# Search over share of Si replaced by Ge for a given volume per atom in Si (diamond)

The aim is to find the share of Si replaced by Ge at which the volume per atom of Si (diamond) comes to 22.77 Å³, within 0.30 Å³, using PBE calculations in GPAW 26.7.0. The accessible settings are limited to 0, 25, 50, 87.5 and 100 %, and no intermediate values can be run.

The first run, at 87.5 %, gives 23.50 Å³. Since the value is too high and a single run gives no direction, a second run follows at 50 %, giving 22.10 Å³. No setting meets the tolerance. The target of 22.77 Å³ lies between the results for 50 % and 87.5 %, which are neighbouring settings, but neither result is close enough. The closest is 50 %, with 22.10 Å³. A straight line between the two results reaches the target at about 68 %.